Sought: the share of S replaced by Te that brings the longitudinal speed of sound of CaS (rock salt) to 6.15 km/s, within 0.20 km/s. Each run uses PBEsol in Quantum ESPRESSO. Runs are restricted to 0, 25, 50 and 100 %, and the search is confined to these settings.

At 25 %, the first calculation gives 5.61 km/s.

The value is too low. One run gives no direction, so the next run is at 0 %, giving 6.63 km/s.

Between the adjacent settings 0 % and 25 % the result crosses 6.15 km/s, but neither lands within the tolerance, so no available setting fits. The nearest result is 6.63 km/s, from 0 %. A straight line through both results meets the target at roughly 12 %.